The search described below seeks the biaxial strain in the (0001) plane at which CdCl2 (R-3m) has a maximum zone-centre phonon frequency without LO shift of 225.85 cm⁻¹, within 0.60 cm⁻¹, with every run done with PBE+D3(BJ) in VASP 6.6.1. Runs are available at -1, 0, +1 and +2 % and at no other settings, which means the setting in question can only be one of these.

The first run, at +2 %, gives 218.89 cm⁻¹.

With the first run placed at an extreme setting and its result too low, the remaining choices all lay on one side of it. The search therefore continued with 0 %, and the result there was 224.16 cm⁻¹.

A straight line through the last two runs reaches the target at about -0.6 %, so the nearest available setting, -1 %, is taken next and gives 227.28 cm⁻¹.

No available setting met the tolerance. The target 225.85 cm⁻¹ lies between the results for -1 % and 0 %, which are neighbours among the settings, but neither came close enough. The nearer of the two is -1 %, at 227.28 cm⁻¹, and a straight line between the two results reaches the target at about -0.5 %.